## The volume per atom of AlB5N6 (P3m1) as a function of strain along [1-100] under uniaxial stress

We search for the strain along [1-100] under uniaxial stress that brings the volume per atom of AlB5N6 (P3m1) to 6.81 Å³ within 0.01 Å³, using PBE in VASP. Runs are available at -2, -1, 0, +1 and +2 % and at no other setting.

At 0 %, the first calculation yields 6.71 Å³. It is known that stretching a crystal usually gives it more volume. As the present result is too low, the search continues with +1 % and finds 6.76 Å³. A straight line through the two latest points meets the target near +2.0 %. At +2 %, the closest available setting, we obtain 6.81 Å³. This falls inside the tolerance, and no further run is needed.